At what biaxial strain in the (0001) plane does the volume per atom of Na2OsO4 (P-62m) reach 12.04 Å³, within 0.04 Å³? This is determined by calculations with MACE-MPA-0 in MACE 0.3.16. The available settings are limited to -3.6, -2.4, -1.2 and 0 %, and no runs can be made at other values.

The search begins at 0 %, with a result of 12.54 Å³. The value obtained is too high. Physically, stretching a crystal usually gives it more volume. The search accordingly proceeds to −1.2 %, with a result of 12.29 Å³. The last two runs, joined by a straight line, point to about −2.4 %. At −2.4 %, the nearest setting available, the result is 12.05 Å³. This agrees with the target of 12.04 Å³ within the tolerance. The search stops.